### Finding the strain along [001] under uniaxial stress at which SrSn2PbO6 (I-42m) reaches a given uniaxial stress

Consider SrSn2PbO6 (I-42m). Calculations with PBE in VASP are used to find the strain along [001] under uniaxial stress at which its uniaxial stress equals 1.7 GPa, to within 0.4 GPa. Runs are available only at -2, -1, +1 and +2 %, and no intermediate settings may be used.

The first run, at −1 %, gives −2.0 GPa. So far the value is too low. Since more stretching needs more tensile stress, the next setting should lie on the side that corrects this, and we therefore try +1 %, which gives 1.8 GPa.

That is close enough to 1.7 GPa to meet the tolerance, and the search is therefore finished. An interpolation between the runs places the exact value of 1.7 GPa at about +0.95 %.